Here it is shown how the share of Br replaced by Cl can be found at which the lattice parameter a of CsLiBr2 (P4/nmm) equals 4.91 Å to within 0.01 Å. Each run is a calculation with revPBE+D3(BJ) in CP2K. For this question, the settings at which runs can be carried out are 0, 25, 50, 75 and 100 %, and no others.

The search is started at 0 %, where 5.18 Å is obtained. The first run was made at an end of the range, and the value obtained was too high. Only the settings on one side therefore remain, so 25 % is tried next. It gives 5.15 Å. The last step went in the right direction but not far enough. The next run is therefore made further on, at 50 %, and gives 5.11 Å. Since the last step was in the right direction but too short, the next run is made at 100 %, further along. It gives 4.92 Å. The required accuracy has been reached, and the search is finished with four runs.

For reference, every run made so far is given below, in order.

```
share replaced (%)  a (Å)
0                    5.18
25                   5.15
50                   5.11
100                  4.92
```